For SiGeO4 (P2_1/c), the aim is a mean nearest-neighbour distance of 1.7955 Å within 0.0020 Å, reached by varying the biaxial strain in the (010) plane. The runs use PBE in Quantum ESPRESSO 7.5. Runs can be carried out at -2.4, -1.2, 0, +1.2 and +2.4 %, and at no other setting.

The opening run is made at +1.2 % and gives 1.8088 Å. It is known that stretching a crystal usually moves its atoms apart. As the result so far is too high, the search moves to 0 %, where the value is 1.7965 Å. With 1.7965 Å at 0 %, the target of 1.7955 Å is reached after two runs.